Pressure as a control on the volume per atom of ZrNbV2Si4 (Pmm2)

The task was to find the pressure that brought the volume per atom of ZrNbV2Si4 (Pmm2) to 14.5 Å³, within 0.1 Å³. Calculations were done with r2SCAN in GPAW. Runs were possible only at 0, 4, 8 and 12 GPa.

Starting at 4 GPa, we obtained 14.8 Å³.

Because pressure lowers the volume per atom, and the value so far was too high, we moved to 8 GPa. It gave 14.5 Å³. This was within the tolerance, and the search ended after two runs.